Finding the biaxial strain in the (100) plane that gives HfNbPb2O6 (P4/mmm) a chosen density

For HfNbPb2O6 (P4/mmm), the density should reach 9.33 g/cm³, give or take 0.01 g/cm³. The setting varied is the biaxial strain in the (100) plane, and each run uses PBE in CP2K. Runs are available only at the following settings: 0, +0.75, +1.5 and +2.25 %.

The search starts at +0.75 %, which gives 9.23 g/cm³. The value so far is too low. Since stretching a crystal usually lowers its density, the next setting to try is 0 %, and it gives 9.32 g/cm³. This is close enough to 9.33 g/cm³, so no further runs are needed.